## Locating the biaxial strain in the (111) plane that gives SrH2 (fluorite) a chosen density

Target: a density of 3.159 g/cm³ for SrH2 (fluorite), within 0.010 g/cm³. The setting varied is biaxial strain in the (111) plane, and each run uses SevenNet-0+D3(BJ) in SevenNet. The available settings are limited to -2.4, -1.2, 0, +1.2 and +2.4 %.

At 0 %, the first result is 3.070 g/cm³. Because stretching a crystal usually lowers its density, a value that is too low points towards -1.2 %. That setting yields 3.124 g/cm³. Drawing a straight line through the last two results gives about -2.0 %, so the next run is at -2.4 %, the nearest setting. It gives 3.181 g/cm³. The target of 3.159 g/cm³ sits between the results for -2.4 % and -1.2 %, two neighbouring settings, and neither is close enough. -2.4 % gives the nearer value, 3.181 g/cm³. A linear fit between the two suggests about -1.9 %.